Goal: find the thickness of a film with (11-20) faces at which the surface energy of TaNbP2 (P-6m2) reaches 2.303 J/m², within 0.007 J/m². Calculations with PBE in GPAW are used to answer this. We can run at 5, 6.6, 8.3 and 10 Å, with nothing in between.

A first run is made at 10 Å and gives 2.440 J/m². With the starting run at the edge of the range and its value too high, all remaining candidates lie on one side. Result for 6.6 Å: 2.396 J/m².

Still short of the target, though the direction was right. Next is 5 Å, with 2.298 J/m². This meets the tolerance. Search finished.